# Cs2NaLaCl6 (P4/mmm): pressure for a specified lattice parameter c

At which pressure does Cs2NaLaCl6 (P4/mmm) have a lattice parameter c of 5.30 Å, within 0.02 Å? This is determined with r2SCAN calculations in VASP. Only the following settings are available for runs: 0, 2, 4, 6 and 8 GPa.

A first calculation at 0 GPa yields 5.60 Å. Pressure usually shortens the lattice parameters. As the value is too high, 2 GPa is the next setting to try. It gives 5.48 Å. Right direction, too short a step. At 4 GPa the result is 5.39 Å. The last two runs, joined by a straight line, meet the target at roughly 6.0 GPa. The next run is at 6 GPa: 5.31 Å. With this result inside the tolerance, the search ends. It took four runs.